To find the biaxial strain in the (10-10) plane at which AlN (wurtzite) has a density of 3.304 g/cm³, within 0.005 g/cm³, a series of PBEsol calculations was run in SIESTA 5.4.2. Only the settings -2.4, -1.6, -0.8 and 0 % were available for the runs.

We start at 0 %, where the calculation yields 3.231 g/cm³. At this point the result is too low. It is known that stretching a crystal usually lowers its density. This points the search toward -0.8 %, where the value is 3.266 g/cm³. According to a straight line through the previous two runs, the target lies at about -1.67 %. At -1.6 %, the setting closest to this, the calculation gives 3.302 g/cm³. The result lies within the tolerance, and the search is complete after three runs.